We want to find the pressure at which KSi2BO6 (P2_12_12_1) has a minimum direct gap of 5.97 eV, within 0.02 eV. The runs are done with PBE in CP2K. Keep in mind that the geometries come from an r2SCAN relaxation carried out beforehand. Keep in mind that calculations are available only at 0, 1.5, 3 and 4.5 GPa, so the answer has to be one of these settings.

A first run at 0 GPa gives 5.59 eV. A value that is too low at an extreme setting leaves only one direction open. Accordingly, 3 GPa was examined next, and it gave 5.85 eV.

A linear estimate from the last two points puts the target near 4.4 GPa. We take the closest setting, 4.5 GPa, and obtain 5.96 eV. That is within the tolerance, which ends the search after three runs.